A crystal with the wanted effective electron mass among crystals that contain zirconium

Using VASP 6.6.1 with r2SCAN, I went through 10 crystals that contain zirconium one at a time to find one with an effective electron mass of 0.344 mₑ, within 0.030 mₑ. All structures come from an earlier relaxation with PBEsol.

We already have the band gap for all candidates from earlier calculations:

| candidate | structure | band gap (eV) |
|---|---|---|
| ZrSnPb2O6 | I4/m | 2.7 |
| ZrHfGeSnO8 | Pmmm | 1.9 |
| ZrSn2PbO6 | Fm-3m | 2.2 |
| ZrSi3C4 | P3m1 | 0.8 |
| Zr2HfGeO8 | P-4m2 | 1.5 |
| ZrHfO4 | R-3m | 4.0 |
| CaZrO3 | P4mm | 4.0 |
| Sr2ZrHfO6 | Amm2 | 4.2 |
| Sr2ZrSnO6 | I4/m | 4.8 |
| ZrHfSi2O8 | I-4m2 | 5.4 |

For crystals that contain zirconium, previous results show the effective electron mass is mostly larger where the band gap is larger. We use this to pick the next candidate. Candidate 1 is Sr2ZrHfO6, with an effective electron mass of 0.716 mₑ. The result is above the target, so the next candidate should have a smaller band gap. ZrSnPb2O6 has 2.7 eV and comes out at 0.325 mₑ. This result fits, so this crystal is the answer and the search ends.